In this example, runs with PBEsol in VASP are made at different settings of share of Hf replaced by Ti until the mean nearest-neighbour distance of Hf3SnO8 (P3m1) lies within 0.0060 Å of 1.8240 Å. The setting can take only the values 0, 33.3, 66.7 and 100 %, and each run uses one of these.

The first run, at 100 %, gives 1.8077 Å. Since the first run sat at the end of the available range and fell short of the target, the remaining candidates all lie on one side. 33.3 % is taken next and yields 1.8716 Å. The target lies between the results at 33.3 % and 100 %, so the next run is at 66.7 %, between the two. It gives 1.8229 Å. This meets the target of 1.8240 Å within the tolerance. The search is complete.